Among 11 crystals that contain aluminium, a density of 6.77 g/cm³, within 0.20 g/cm³, is sought. Each candidate is calculated in turn with PBE in the unnamed plane-wave code.

The following table gives the known mean atomic mass of each candidate.

```
candidate     structure  mean atomic mass (u)
AlIn2As2N          Imm2                 70.08
ZnCrAlS4           Imma                 38.94
Al2Te3             P6_1                 87.35
Ti4Al2CN          P-3m1                 33.93
Al2CuHgO4         P-6m2                 47.76
AlInO3              R32                 37.96
TiAlBi2O6        P4/mmm                 58.88
Al3Ga2Sb2As3        R3m                 68.87
AlIr               P3m1                109.60
Al3GaIn4O12          R3                 40.10
ScAl3Ga2N6           Cm                 29.12
```

Earlier results for crystals that contain aluminium show that a higher mean atomic mass mostly goes with a higher density. This guides the choice of candidates. Starting with AlIr gives a density of 12.44 g/cm³. The value lies above the target, so TiAlBi2O6 is chosen for its lower mean atomic mass, 58.88 u. It yields 8.30 g/cm³. Drawing a straight line through the two most recent results points to a mean atomic mass of roughly 40.14 u. Among the candidates left, Al3GaIn4O12 lies closest, at 40.10 u, and its calculation returned 6.18 g/cm³. Following a linear estimate, the target should lie at a mean atomic mass of about 45.33 u. No remaining crystal is closer to this than Al2CuHgO4, at 47.76 u. Its result is 6.86 g/cm³. That is close enough to the target, and this crystal is the one looked for.